## Selection among crystals that contain tantalum by formation energy

The aim is to identify, among 11 crystals that contain tantalum, a crystal whose formation energy is −0.54 eV/atom within 0.10 eV/atom. Candidates are calculated sequentially with LDA, using VASP.

For each candidate, the mean nearest-neighbour distance from earlier calculations is given in the following table.

| candidate | structure | mean nearest-neighbour distance (Å) |
|---|---|---|
| TaVN | P3m1 | 2.04 |
| ZrTa2Fe | P4/mmm | 2.70 |
| TaMoO4 | P-42_1m | 1.97 |
| TiTaAl4 | P2/m | 2.69 |
| ZrTi2TaSi4 | Pmmm | 2.60 |
| TaNbW2Se8 | Cmmm | 2.48 |
| Ta5Nb | Cmmm | 2.82 |
| TaInGe2O6 | Fm-3m | 2.13 |
| ScTaO4 | P2/c | 1.94 |
| TaNbV2O8 | C2/m | 1.95 |
| TaCo6W | P-6m2 | 2.43 |

Within crystals that contain tantalum, earlier results associate a larger mean nearest-neighbour distance mostly with a higher formation energy, which guides the choice.

For the first candidate, Ta5Nb, the formation energy comes out as 0.00 eV/atom.

Since the value exceeds the target, the search moves to a smaller mean nearest-neighbour distance and takes ZrTa2Fe (2.70 Å). Its result is −0.04 eV/atom.

This is above the target, so a crystal with a smaller mean nearest-neighbour distance is taken next: ZrTi2TaSi4, with a mean nearest-neighbour distance of 2.60 Å. It gives −0.53 eV/atom.

With this result the target of −0.54 eV/atom is met within the tolerance, and the search among the crystals ends here.